This search uses PBEsol in VASP to find the pressure at which TiNbAlRu (F-43m) reaches a volume per atom of 14.7 Å³ within 0.1 Å³. Only a fixed set of settings is available for the runs, namely 0, 2.5, 5, 7.5 and 10 GPa.

At 0 GPa, the starting point, the calculation yields 15.4 Å³. The result so far is too high. Since pressure lowers the volume per atom, the next setting should lie on the side that corrects this, so we ran 5 GPa, which gave 15.1 Å³. The last two runs define a straight line, and it meets the target at about 11.7 GPa. Since 10 GPa is the nearest setting we can use, we run there and find 14.7 Å³. This meets the target within the tolerance, and the search stops here. All together, three runs were made.

All runs mentioned so far appear below, listed in the order they were made.

\begin{tabular}{lr}
\hline
pressure (GPa) & volume per atom (Å³) \\
\hline
0 & 15.4 \\
5 & 15.1 \\
10 & 14.7 \\
\hline
\end{tabular}